### CO2 (rutile): locating the pressure that yields a chosen band gap

Using sX-LDA in VASP 6.6.1, runs on CO2 (rutile) are made at several values of pressure until the band gap comes to 7.963 eV, within 0.004 eV. Prior to these calculations, all structures had been relaxed using HSE06+D3. It should be recorded that runs were possible at 0, 0.5, 1, 1.5 and 2 GPa and at no other settings.

At 0 GPa, the result was 7.905 eV.
Since the first run already sat at the end of the range and fell short of the target, the only settings left to test are on the opposite side. Setting 0.5 GPa was taken next and gave 7.916 eV.
The direction was correct but the step too small. Continuing to 1 GPa gave 7.941 eV.
A linear estimate from the last two results places the target near 1.44 GPa. The run at 1.5 GPa, the closest setting available, gave 7.963 eV.
The result agrees with the target of 7.963 eV within the tolerance, so no further runs are needed. The search took four runs.